A value of the strain along [0001] under uniaxial stress is looked for at which the volume per atom of Li2NbBiO6 (R3) lies within 0.01 Å³ of 11.48 Å³. The calculations are done in VASP 6.6.1 with LDA. For this question, the settings at which runs can be carried out are -1, 0, +1 and +2 %, and no others.

The search is started at 0 %, where 11.30 Å³ is obtained.

A value that is too low has been obtained. As stretching a crystal usually gives it more volume, the next run is made at +2 %. This run yields 11.48 Å³. This is within the tolerance, so the search is complete.